At what biaxial strain in the (10-10) plane does MgCdTeS (R3m) have a mean nearest-neighbour distance of 2.615 Å, within 0.001 Å? PET-MAD-S 1.6 runs in UPET 0.3.1 are used to find out. The available settings are 0, +1, +2 and +3 %, and nothing in between can be run.

Starting at +1 % yields 2.610 Å. Because stretching a crystal usually moves its atoms apart, a value that is too low calls for a move toward +3 %. There the result is 2.620 Å. From the last two runs, a linear estimate gives roughly +2.0 %. +2 % is the nearest setting on offer, and it yields 2.615 Å. Close enough to 2.615 Å. The search stops after three runs.